Which biaxial strain in the (111) plane gives Sr7CaTi8O24 (Pm-3m) an in-plane stress of 1.97 GPa, within 0.40 GPa? We answer this with rigid-ion Morse calculations in LAMMPS 22 Jul 2025. We restrict the search to -1, -0.5, +0.5 and +1 %, since these are the only settings at which a run is possible.

The first run, at −0.5 %, gives −1.93 GPa. The value so far is too low. Since more stretching needs more tensile stress, we move to +1 %, which gives 3.63 GPa. A straight line through the last two runs reaches the target at about +0.55 %. The nearest available setting is +0.5 %, which gives 1.85 GPa. This is within the tolerance, so the search stops here.